**Setting biaxial strain in the (0001) plane to reach a chosen density in Pd6GeBi (R-3m)**

The density of Pd6GeBi (R-3m) is to be brought to 11.289 g/cm³, within 0.030 g/cm³, by adjusting the biaxial strain in the (0001) plane. All runs use PBE in VASP 6.6.1. Only the settings -1.5, 0, +1.5 and +3 % are accessible to the calculations.

At 0 %, the initial calculation yields 11.490 g/cm³. At this stage the result is too high. It is known that stretching a crystal usually lowers its density. The search therefore moves to +1.5 %, where the value is 11.293 g/cm³. The value is sufficiently close to the target of 11.289 g/cm³, and the search is complete after two runs.